## Biaxial strain in the (001) plane as a route to a target in-plane stress in In4SbAs2P (Pmm2)

This search looks for the biaxial strain in the (001) plane at which the in-plane stress of In4SbAs2P (Pmm2) equals 1.56 GPa, to within 0.20 GPa. All runs are done with PET-OMat-S in UPET. The search is limited to the settings -2.4, -1.2, +1.2 and +2.4 %, since runs are possible there and nowhere else.

The first setting is +1.2 %, and it gives 0.76 GPa. The current result is too low, and more stretching needs more tensile stress. The search therefore continues with +2.4 %, which gives 1.48 GPa. That lies within the tolerance around the target of 1.56 GPa. The search stops here.